We want the pressure at which Ba2ZrTiO6 (P4/mmm) has a band gap of 1.88 eV, give or take 0.01 eV. The runs below use PBEsol in ABINIT. You can't pick an arbitrary value here. Runs are possible only at 0, 3, 6 and 12 GPa.

The first run, at 0 GPa, gives 1.81 eV.
Since the opening run sat at an extreme of the available settings and fell short, there is only one direction left to go. The next choice is therefore 6 GPa, which gives 1.88 eV.
The result is within the tolerance around the target, which ends the search after two runs.